**Finding the biaxial strain in the (0001) plane that gives AlGaSbAs (R3m) the wanted volume per atom**

At which biaxial strain in the (0001) plane does the volume per atom of AlGaSbAs (R3m) reach 26.119 Å³, within 0.040 Å³? I ran LDA calculations in GPAW 26.7.0 to find out. For this check, the available settings are 0, +0.8, +1.6 and +2.4 %, so the answer has to come from one of those.

Run 1 at 0 % comes out at 25.253 Å³. Stretching a crystal usually gives it more volume. Given that the value is too low, +0.8 % is the sensible next setting, and it gives 25.548 Å³.

Drawing a straight line through the last two results puts the target near +2.35 %. I ran the nearest setting, +2.4 %, and got 26.138 Å³. This one is inside the tolerance, and the search ends with three runs.